### Band gap of ZrTi3O8 (Cm) as a function of biaxial strain in the (100) plane

A series of PBE calculations with VASP 6.6.1 was used to identify the biaxial strain in the (100) plane at which the band gap of ZrTi3O8 (Cm) comes to 2.951 eV, within 0.003 eV. Calculations are available only at the following settings: -3, -2, -1 and 0 %.

The first setting, 0 %, gives a value of 2.835 eV. A value below the target at the limiting setting restricted the search to the settings on the opposite side. Accordingly, -1 % was chosen for the second run, and it gave 2.897 eV. A linear estimate from the last two results places the target near -1.9 %. At the closest available setting, -2 %, we obtain 2.943 eV. The last step went in the right direction but not far enough, so the next run was made further on, at -3 %. It gives 2.950 eV. The result is within the tolerance, so no further runs were required.